Using SIESTA with vdW-DF2, we look for the thickness of a film with (11-20) faces at which the band gap of Mg2CdHgTe4 (P3m1) comes to 1.76 eV, to within 0.04 eV. All crystal structures had been relaxed with HSE06 before these calculations. At settings other than 4.6, 6.9, 9.2 and 11.4 Å, no runs can be done.

A first calculation at 6.9 Å returns 1.94 eV. That is too high, and one run does not show which way to go, so a second run follows at 4.6 Å. It gives 2.39 eV. That step went the wrong way, so 11.4 Å, on the other side, is next. It gives 1.55 eV. With the target between the values at 6.9 Å and 11.4 Å, the next run at 9.2 Å gives 1.77 eV. This falls within the tolerance, so the search for 1.76 eV ends with four runs.